# Matching a desired change in volume per atom within a set of antimony-doped crystals that contain phosphorus

Which of 9 antimony-doped crystals that contain phosphorus reaches a change in volume per atom of 1.30 %, within 0.10 %? To answer this, I computed the change in volume per atom of one candidate at a time with r2SCAN+D3(BJ)-ATM in the unnamed plane-wave code. From earlier calculations, I compiled the distance to the site's neighbours of all candidates, as listed below.

```
candidate    crystal structure                      defect  mean distance to neighbours (Å)
CuPN2                    I-42d  Sb-doped, cell of 40 atoms                           1.9587
BP                    wurtzite  Sb-doped, cell of 72 atoms                           2.1545
Cu3PS4                  Pmn2_1  Sb-doped, cell of 32 atoms                           2.4842
In6As5P                   P3m1  Sb-doped, cell of 48 atoms                           2.7535
Ca3Zn2Cu2P4              P-3m1  Sb-doped, cell of 33 atoms                           2.5044
Cu2AgPS4                Pmn2_1  Sb-doped, cell of 32 atoms                           2.5436
Sr2ZnBiP                P2_1/m  Sb-doped, cell of 30 atoms                           2.6530
Ta4As3P                     C2  Sb-doped, cell of 32 atoms                           2.7000
Sn4As3P                  Pm-3m  Sb-doped, cell of 32 atoms                           2.8460
```

For antimony-doped crystals that contain phosphorus, previous results indicate that the change in volume per atom is mostly smaller when the distance to the site's neighbours is larger. This guided my selection. The first candidate was Sb-doped Sr2ZnBiP, for which I obtained a change in volume per atom of -0.47 %. Since the result is below the target, the next candidate was Sb-doped BP, with a smaller distance to the site's neighbours of 2.1545 Å. This gave 1.31 %. This crystal is therefore the one I was looking for.